My aim was to find a crystal among 14 crystals that contain aluminium with a density of 2.662 g/cm³, allowing a deviation of 0.090 g/cm³. Each candidate was calculated separately with SevenNet-l3i5+D3(BJ) in SevenNet 0.13.0. I started from the known mean atomic mass of the candidates, listed below.

| candidate | structure | mean atomic mass (u) |
|---|---|---|
| InAlSb2 | R3m | 96.33 |
| YAlN2 | P-6m2 | 35.98 |
| AlInCu2Te4 | I-4 | 97.41 |
| ScAlB2N4 | P-42m | 18.70 |
| ScAl2GaN4 | P-42m | 28.08 |
| ScAlO3 | R32 | 23.99 |
| LiAlO2 | P4_12_12 | 16.48 |
| InAlN2 | P-6m2 | 42.45 |
| ScAlO3 | R3m | 23.99 |
| AlCuSe2 | I-42d | 62.12 |
| ScAlO3 | R3 | 23.99 |
| Al4GaIn3N8 | P1 | 39.64 |
| Al4Se3S | P3m1 | 47.11 |
| ScAl2InN4 | P2/m | 33.72 |

For crystals that contain aluminium, earlier results suggest that the density is mostly higher when the mean atomic mass is higher. I used this rule to pick candidates.

For AlInCu2Te4, the first candidate, I got a density of 5.721 g/cm³. Because the result was too high, I looked for a lower mean atomic mass and chose LiAlO2 at 16.48 u. I got 2.611 g/cm³. This crystal is the one I was looking for, so the search ended there.